Finding the strain along [0001] under uniaxial stress at which GaInAsP (P3m1) reaches a target maximum zone-centre phonon frequency without LO shift

Using PBEsol in VASP 6.6.1, we look for the strain along [0001] under uniaxial stress that brings the maximum zone-centre phonon frequency without LO shift of GaInAsP (P3m1) to 324.0 cm⁻¹, within 0.7 cm⁻¹. What we have to work with is a fixed set of settings, namely 0, +0.75, +1.5 and +2.25 %.

Beginning at 0 %, the result is 337.8 cm⁻¹. The first run lay at the limit of the available settings, and its value is too high. Of the settings left, +1.5 % is taken next. The result is 329.1 cm⁻¹.

The linear estimate from the last two runs is about +2.38 %. We take +2.25 %, as close as we can get, which gives 324.4 cm⁻¹. That is within the tolerance of the target, so the search stops here.